This record addresses the following question: at which pressure does the volume per atom of Sc2GeTe2Se2 (R3m) reach 25.0 Å³, within 0.1 Å³? The answer is determined by calculations with PBE+D3(BJ) in VASP. Results exist for the settings 0, 1, 2 and 3 GPa only. Intermediate settings were not computed.

The search begins at 0 GPa, where the result is 26.7 Å³.

As pressure lowers the volume per atom, and the value obtained so far was too high, the search continued with 1 GPa. The result was 25.7 Å³.

From the last two points, a linear estimate puts the target at roughly 1.7 GPa. The nearest setting is 2 GPa, where the result is 25.0 Å³.

This is within the tolerance, and the search ends here.